One candidate at a time, r2SCAN calculations in the unnamed code give the net spin moment per atom of 12 films with (100) faces, until one reaches 1.4 μB within 0.1 μB. Before the calculations, each structure was relaxed with PBEsol. Earlier calculations provide the densities of states near the Fermi level below for the candidates.

| candidate | crystal structure | film | DOS within 0.2 eV of the Fermi level (states/eV per atom) |
|---|---|---|---|
| Fe3Co4Ni6Pt2(100) | – | 11 Å, Pt at the surface | 0.92 |
| ThCo2As2(100) | P4/nmm | 6.2 Å | 0.50 |
| FeP(100) | Pnma | 7.6 Å | 0.71 |
| Co3PdRu3Si3Ge2(100) | – | 14 Å, Pd at the surface | 0.36 |
| FeCoB2(100) | I-4m2 | 5.8 Å | 0.54 |
| V2SO3(100) | – | 9 Å, S at the surface | 0.28 |
| Sr2FeClO3(100) | P4/nmm | 9.7 Å | 0.12 |
| Li4VNiO4F2(100) | – | 9 Å, Ni at the surface | 0.16 |
| MnCo2WP2(100) | Pmn2_1 | 7.1 Å | 0.69 |
| MnGaNi2(100) | I4/mmm | 7.5 Å | 0.56 |
| Co5Si3Ge2(100) | C2/m | 17.9 Å | 0.45 |
| La2Co2Se2O3(100) | I4/mmm | 4.0 Å | 0.40 |

Among films with (100) faces, a higher density of states near the Fermi level has mostly gone with a larger net spin moment per atom in earlier results. The search uses this as a guide.

La2Co2Se2O3(100) comes first and gives 0.5 μB. The result is too low. Next is FeP(100), whose density of states near the Fermi level is higher (0.71 states/eV per atom), giving 0.8 μB. To raise the result, Fe3Co4Ni6Pt2(100) is chosen for its higher density of states near the Fermi level of 0.92 states/eV per atom. It gives 1.4 μB. This lies within tolerance, so this crystal is the one sought.